We searched for the biaxial strain in the (001) plane that brings the isotopically pure lattice thermal conductivity at 300 K of CdS (zinc blende) to 17.29 W/(m K) within 0.08 W/(m K), using PET-OMAD-S in UPET. The calculations are limited to -1.2, 0, +1.2 and +2.4 %.

Starting at +2.4 %, we obtain 18.90 W/(m K). Since the first run was already at an end of the range and came out too high, all remaining settings lie on one side. 0 % is next and gives 18.14 W/(m K).

The step helped but fell short. A run further on, at −1.2 %, gives 17.24 W/(m K). That is within tolerance, so no further run is needed. The search took three runs. An interpolated setting of about −1.13 % would give exactly 17.29 W/(m K).

The full sequence of runs is given below.

```
strain (%)	lattice thermal conductivity at 300 K, single isotopes (W/(m K))
2.4	18.90
0	18.14
-1.2	17.24
```